**La4InSi4Sn (P4/m): which pressure gave the density we were after**

What we set out to find was the pressure that brought the density of La4InSi4Sn (P4/m) to 6.352 g/cm³ within 0.030 g/cm³, using r2SCAN calculations in the unnamed plane-wave code. Only the settings 0, 1.5, 3, 4.5 and 6 GPa are admissible for the calculations.

We opened with a run at 3 GPa. It returned 6.109 g/cm³. Since pressure raises the density, and our value was too low, we went to 4.5 GPa next. It came out at 6.234 g/cm³. We drew a straight line through the last two points, which hit the target near 5.9 GPa. We ran at 6 GPa, the closest setting we had, and got 6.351 g/cm³. That landed within the tolerance, which ended the search.

The runs we described are gathered here in the order in which we carried them out.

| pressure (GPa) | density (g/cm³) |
|---|---|
| 3 | 6.109 |
| 4.5 | 6.234 |
| 6 | 6.351 |